## Mean nearest-neighbour distance of Rb (bcc) and the share of Rb replaced by Cs required for a given value

This entry determines, by calculations with PBEsol in GPAW 26.7.0, the share of Rb replaced by Cs that brings the mean nearest-neighbour distance of Rb (bcc) to 5.08 Å within 0.02 Å. Results can be obtained at 0, 25, 50, 75 and 100 % and at no other setting.

Starting at 25 %, one obtains 4.89 Å.

The result lies below the target. To learn which way to go, a second calculation is made at 50 %, giving 4.99 Å.

A straight line through the last two runs reaches the target at about 72 %. The nearest available setting, 75 %, gives 5.09 Å.

The result meets the target within the tolerance, and the search stops here, after three runs.